Target: a band gap of 2.651 eV (within 0.100 eV) among 13 crystals that contain barium. Candidates are calculated one at a time with RPBE using GPAW. The crystal structures were relaxed beforehand with PBEsol. The candidates and their mean atomic masses, known in advance:

| candidate | mean atomic mass (u) |
|---|---|
| Ba3LaPb2 (Immm) | 160.88 |
| BaSrHfSnO6 (F-43m) | 61.81 |
| BaHf2W2S6 (P4/mmm) | 95.85 |
| BaSrTiSnO6 (F-43m) | 48.75 |
| Ba2TaBiO6 (Fm-3m) | 76.06 |
| Ba2PbAs2O8 (P1) | 58.44 |
| BaInPt (P-6m2) | 149.08 |
| BaSrZr2O6 (P4/mmm) | 50.34 |
| Ba2NbSnSe6 (P4/mmm) | 96.01 |
| BaCaZr2O6 (Amm2) | 45.59 |
| BaPtSi3 (I4mm) | 83.33 |
| Ba2HfTiO6 (P4/mmm) | 59.70 |
| BaTi2PbO6 (P4mm) | 53.63 |

The candidates are crystals that contain barium. Earlier results for crystals that contain barium indicate that a higher mean atomic mass mostly comes with a smaller band gap, and this guides which candidate is tried.

The search begins with BaCaZr2O6, whose band gap comes out at 3.480 eV. The next candidate, BaSrHfSnO6, has a higher mean atomic mass of 61.81 u and gives 4.234 eV. The result for BaSrHfSnO6 moved away from the target, against the rule of thumb, so the mean atomic mass is not all that counts. The search continues. The next candidate, Ba2NbSnSe6, has a higher mean atomic mass of 96.01 u and gives 0.000 eV. Linear estimate: a mean atomic mass of about 74.60 u. The nearest remaining candidate, Ba2TaBiO6 (76.06 u), gives 2.610 eV. This crystal is the one sought, and the search ends after four runs.